Among 11 crystals of space group P2/c, one is sought whose formation energy is −2.5400 eV/atom, within 0.1000 eV/atom. Each candidate is calculated in turn, using PBE in GPAW. The following table collects known values. It lists the mean nearest-neighbour distance of each candidate, as found in earlier calculations.

| candidate | mean nearest-neighbour distance (Å) |
|---|---|
| HfSnO4 | 2.069 |
| ScTaO4 | 1.971 |
| YNbO4 | 1.971 |
| AgAuTe4 | 2.732 |
| TiVSi4 | 2.493 |
| Na3BiO4 | 2.215 |
| YTaO4 | 1.991 |
| NaAuTe4 | 2.777 |
| TiSiGe | 2.569 |
| NiWO4 | 1.891 |
| ZrTiO4 | 1.965 |

The choice is guided by earlier results. For crystals of space group P2/c, those with a larger mean nearest-neighbour distance mostly show a higher formation energy.

The search begins with YNbO4, which gives −3.1969 eV/atom.

This is too low. So the next candidate should have a larger mean nearest-neighbour distance. It is HfSnO4, with a mean nearest-neighbour distance of 2.069 Å. It gives −2.5162 eV/atom.

So this crystal meets the target of −2.5400 eV/atom. The search stops.